This section searches for the biaxial strain in the (0001) plane that brings the volume per atom of ZnCdSeS (R3m) to 22.77 Å³, within 0.03 Å³. All runs use PBEsol+U in VASP. The calculations are possible at -1, -0.5, 0, +0.5 and +1 % and at no other setting.

We start at 0 % and obtain 23.06 Å³.

So far the result is too high. We know that stretching a crystal usually gives it more volume. This points to -1 %, which yields 22.76 Å³.

The search stops here, with two runs in total, because this value matches 22.77 Å³ closely enough.